**Biaxial strain in the (001) plane needed for a target mean nearest-neighbour distance in NaLi4Ag3S4 (P-43m)**

At which biaxial strain in the (001) plane does the mean nearest-neighbour distance of NaLi4Ag3S4 (P-43m) reach 2.6211 Å, within 0.0010 Å? Calculations with PBE in GPAW 26.7.0 answer this. Values are available at -1, 0, +1 and +2 %. Other settings have no entries.

The search begins at 0 %, with a result of 2.6112 Å.

The current value is too low. The next setting is +1 %, because stretching a crystal usually moves its atoms apart. The result is 2.6204 Å. That is within the tolerance. In total the search took two runs.